Which share of Ge replaced by C gives the wanted mean nearest-neighbour distance for SiGe (Pm)

The mean nearest-neighbour distance of SiGe (Pm) should come to 2.0051 Å, within 0.0300 Å. I searched for the share of Ge replaced by C that does this, using PBE in VASP 6.6.1. Keep in mind that the settings are limited to 0, 33.3, 66.7, 83.3 and 100 %.

At 100 %, the result was 1.8029 Å. My first run was at an end of the range. The value came out too low. That leaves settings on one side only, so I moved to 66.7 %. It gives 2.0204 Å.

This lies within the tolerance of the target. The search took two runs. Between the runs, an interpolation puts exactly 2.0051 Å near 69.0 %.